**Matching a required degree of spin polarisation near the Fermi level within crystals with the Heusler structure**

Among 10 crystals with the Heusler structure, we look for one whose degree of spin polarisation near the Fermi level equals 58.62 % within 3.00 %. VASP calculates the degree of spin polarisation near the Fermi level at the PBE level for one candidate at a time. The structures are relaxed with PBEsol first and then used as they are. Below, the table shows the mean atomic mass already available for all candidates.

```
candidate  mean atomic mass (u)
CoRu2Sn                      95
Fe2RuPb                     105
FeRu2Sn                      94
MnInNi2                      72
CrRu2Si                      71
MnNi2Sn                      73
MnNi2Sb                      74
MnCo2Si                      50
MnFe2Si                      49
MnGaCo2                      61
```

Among crystals with the Heusler structure, those with a higher mean atomic mass mostly have a lower degree of spin polarisation near the Fermi level, according to earlier results. We use this to choose the next candidate.

First, CrRu2Si yields 94.17 %. To bring the value down, we pick a crystal with a higher mean atomic mass, FeRu2Sn at 94 u. It gives 58.87 %. FeRu2Sn lands at 58.87 %, within tolerance, and ends the search after two runs.